We want to find the biaxial strain in the (001) plane that brings the volume per atom of Ni (fcc) to 10.810 Å³, within 0.010 Å³. The volume per atom is calculated with PBE, using Quantum ESPRESSO 7.5. Calculations can be run only at the following settings: -1.5, -0.75, 0, +0.75 and +1.5 %.

The search begins at +0.75 %. The result is 10.954 Å³. So far the result is too high. It is known that stretching a crystal usually gives it more volume, and this points to -0.75 % as the next setting. That run gives 10.807 Å³. The value falls within the tolerance of the target, which completes the search in two runs. Interpolation between the runs puts the exact value of 10.810 Å³ at about -0.719 %.